# Search among crystals that contain indium for a target bulk modulus

This section looks for a bulk modulus of 176.29 GPa among 15 crystals that contain indium, with a tolerance of 6.00 GPa. Calculations use PET-MAD-S 1.6 in UPET and are done one by one. The following table gives the formation energy of every candidate. The values come from earlier calculations.

| candidate | structure | formation energy (eV/atom) |
|---|---|---|
| In8CuAu | C222 | -0.0916 |
| Al8GaInP10 | Cm | -0.6729 |
| Li2In3Sn2Pb | Pmmm | -0.1497 |
| Zn2InAgSe4 | Pm | -0.6519 |
| AlIn5AsPN4 | Cm | -0.2223 |
| YSc4AlIn2N8 | C2/m | -1.4431 |
| In4BiP3 | I4mm | 0.0708 |
| Al2GaInSb4 | Pm | -0.2272 |
| ScAl4InN6 | P3m1 | -1.3453 |
| In5As4N | R3m | -0.1827 |
| In6PN5 | Cm | -0.0778 |
| YSc2InN4 | P2/m | -1.5700 |
| Ga2InSb2As | Cm | -0.2673 |
| GaIn6Sb7 | R3m | -0.2290 |
| Al2Ga3InAs4N2 | Cm | -0.4636 |

For crystals that contain indium, a higher formation energy mostly goes with a lower bulk modulus. The choice of candidate follows this.

First candidate: Al2Ga3InAs4N2. Result: 88.43 GPa.

To bring the value up, a crystal with a lower formation energy is chosen. This is ScAl4InN6 (-1.3453 eV/atom), which gives 178.87 GPa.

This crystal matches the target. No further candidates are needed.